## Tuning the band gap of CdS (zinc blende) by shear strain between [110] and [001]

The band gap of CdS (zinc blende) should reach 0.833 eV within 0.005 eV. The shear strain between [110] and [001] is varied to find the point. Method: WC, program: FLEUR. Structures come from an earlier relaxation with r2SCAN. Calculations can be done for 0, +1.5, +3 and +4.5 % and for no other settings.

At +3 %, the first calculation gives 0.863 eV. Above target. With one point the trend is unknown, so +1.5 % is tried next. Result: 0.894 eV. The last two points on a straight line give about +4.5 % for the target. The run goes to +4.5 %, the nearest option, and gives 0.830 eV. This is within the tolerance. The search ends here.